The aim was to find which of 12 crystals that contain zinc has a band gap of 1.563 eV to within 0.200 eV. Candidates were calculated one after another with SIESTA at the PBE level. Prior to these calculations, all structures were relaxed at the LDA level. Values of the mean atomic mass, available for all candidates beforehand, are collected below.

| candidate | structure | mean atomic mass (u) |
|---|---|---|
| MgZnAl4O8 | F-43m | 23 |
| MnZnTe2 | Pnnm | 94 |
| Mg7ZnO8 | Cmmm | 23 |
| ZnIn2S4 | spinel | 60 |
| ZnCd6S7 | I-4m2 | 69 |
| CaZnBeGe2 | P4/nmm | 52 |
| Zn5CdHg2Te8 | Pm | 116 |
| ZnHgTeSe | R3m | 118 |
| MgZnO2 | P3m1 | 30 |
| ScZnAlO4 | R3m | 29 |
| Zn5Hg3S8 | Pm | 74 |
| MnZnTe2 | R3m | 94 |

Candidates were selected with the help of earlier results for crystals that contain zinc, which show that a higher mean atomic mass mostly coincides with a smaller band gap.

Initially, MnZnTe2 (R3m) was calculated, and its band gap was found to be 0.000 eV. A crystal with a lower mean atomic mass was required, since the result was too low. For ZnCd6S7, with 69 u, the calculation yielded 1.507 eV. Since this result lies within the tolerance, the search was concluded with this crystal.